Biaxial strain in its plane as a means of setting the maximum zone-centre phonon frequency without LO shift of Al2SeS (single layer)

Using Quantum ESPRESSO 7.5 with PBEsol, we determine the biaxial strain in its plane at which the maximum zone-centre phonon frequency without LO shift of Al2SeS (single layer) comes to 458.04 cm⁻¹, allowing a tolerance of 0.80 cm⁻¹. Runs are limited to 0, +1, +2 and +3 %, and no intermediate settings are available.

A first calculation is made at 0 % and gives 474.85 cm⁻¹.
At the extreme setting used first, the value was too high. Settings on one side are therefore the only ones left, and +2 % was tried next. It gave 463.85 cm⁻¹.
From the last two runs, a linear estimate puts the target at roughly +3.1 %. The run at +3 %, the nearest available setting, gives 458.57 cm⁻¹.
This lies within the tolerance, and the search is complete after three runs in total.

The following table collects all of these runs in the sequence in which they were performed.

```
strain (%),"max. phonon at Γ, no LO shift (cm⁻¹)"
0,474.85
2,463.85
3,458.57
```